Among 11 cadmium-doped crystals that contain oxygen, we look for a change in volume per atom of 3.1 %, within 0.2 %. One candidate at a time, PBEsol calculations in VASP give the change in volume per atom. We start from the distance to the site's neighbours of each candidate, which earlier calculations provide. These values appear in the table below.

| candidate | crystal structure | defect | mean distance to neighbours (Å) |
|---|---|---|---|
| NaCuO | I4/mmm | Cd-doped, cell of 36 atoms | 2.19 |
| Li2O | R-3m | Cd-doped, +1.6% biaxial strain in the (111) plane, cell of 24 atoms | 2.29 |
| MgZnAl4O8 | F-43m | Cd-doped, cell of 28 atoms | 2.18 |
| NaGaSi2O6 | C2/c | Cd-doped, cell of 40 atoms | 2.21 |
| LaYO3 | P3m1 | Cd-doped, cell of 30 atoms | 2.26 |
| MgZnGeSnO6 | R3 | Cd-doped, cell of 40 atoms | 2.26 |
| RuBiO3 | R3c | Cd-doped, cell of 30 atoms | 2.50 |
| NaNO3 | R-3c | Cd-doped, cell of 40 atoms | 2.34 |
| GaBO3 | R-3c | Cd-doped, cell of 40 atoms | 2.21 |
| Li3Al2GaO6 | C2/m | Cd-doped, cell of 36 atoms | 2.16 |
| Li2Ta2PbO7 | I4/mmm | Cd-doped, cell of 24 atoms | 2.20 |

We choose candidates using a trend from earlier results for cadmium-doped crystals that contain oxygen: where the distance to the site's neighbours is larger, the change in volume per atom is mostly smaller.

For Cd-doped Li2Ta2PbO7, the first candidate, we get 3.9 %. This is too high, so we move to a crystal with a larger distance to the site's neighbours: Cd-doped NaGaSi2O6, with 2.21 Å. It gives 3.1 %. So this crystal is the one we look for, found after two runs.